**Finding the biaxial strain in the (111) plane for a target electronic permittivity in BP (zinc blende)**

Calculations with PBEsol in Quantum ESPRESSO are used to find a suitable biaxial strain in the (111) plane for BP (zinc blende). The target is an electronic permittivity of 9.307. The tolerance is 0.001. Only the settings -4.5, -3, -1.5 and 0 % are available for runs.

A first calculation is made at 0 %. It returns 9.305. An extreme setting was used first. Its result is too low. This leaves the settings on one side only. The workflow selects -3 % from them and obtains 9.338. The results at -3 % and 0 % bracket the target. The next run therefore uses -1.5 %, which lies between them. It gives 9.307. This meets the tolerance. The workflow ends the search.

The table that follows gives all runs in the sequence in which they were carried out.

\begin{tabular}{lr}
\hline
strain (\%) & electronic relative permittivity \\
\hline
0 & 9.305 \\
-3 & 9.338 \\
-1.5 & 9.307 \\
\hline
\end{tabular}